Biaxial strain in the (11-20) plane and the mean nearest-neighbour distance of Y2Sc2InN5 (R3m): locating a target value

We want the mean nearest-neighbour distance of Y2Sc2InN5 (R3m) to be 2.2673 Å, within 0.0050 Å. The question is which biaxial strain in the (11-20) plane gives this. Calculations with PET-OMat-S in UPET answer it. The runs can be done at -4.5, -3, -1.5 and 0 %. No other settings are possible.

The first setting is 0 %. The value there is 2.3394 Å.

We have a value that is too high. It is known that stretching a crystal usually moves its atoms apart. This points to −1.5 % as the next setting. That run gives 2.3064 Å.

A straight line through the last two runs reaches the target at about −3.3 %. The nearest setting available is −3 %. It gives 2.2704 Å.

At −3 % we get 2.2704 Å. This is close enough to 2.2673 Å. In total we made three runs.